# Finding the biaxial strain in the (10-10) plane that gives CoPtO2 (R-3m) a target mean nearest-neighbour distance

This search asks at which biaxial strain in the (10-10) plane the mean nearest-neighbour distance of CoPtO2 (R-3m) reaches 1.909 Å, within 0.004 Å. r2SCAN calculations in the unnamed plane-wave code answer it. Runs exist only at the following settings: -1.5, 0, +1.5 and +3 %.

The first run, at +1.5 %, gives 1.930 Å. Because the value is too high and stretching a crystal usually moves its atoms apart, the search chooses 0 % next. That run returns 1.921 Å. A linear estimate from the last two runs puts the target near -2.0 %. We run at -1.5 %, the closest setting available, and obtain 1.902 Å. Between -1.5 % and 0 % the result passes the target of 1.909 Å, but both values stay outside the tolerance and no further setting is available. The best result is 1.902 Å, at -1.5 %. A straight line through the two results reaches the target at about -0.9 %.